The question is at which biaxial strain in the (010) plane the mean nearest-neighbour distance of MgPb2TeSe2 (Imm2) reaches 2.86 Å, within 0.01 Å. Calculations with PBEsol in VASP are used to answer it. Only the settings -1.5, -0.75, 0, +0.75 and +1.5 % were available for the calculations.

The series began at −1.5 %, with a result of 2.84 Å. Given that stretching a crystal usually moves its atoms apart, a value that is too low indicates on which side the next setting should lie. Accordingly, −0.75 % was chosen and gave 2.86 Å. The result agrees with the target of 2.86 Å within the tolerance, so no further runs are needed. The search took two runs.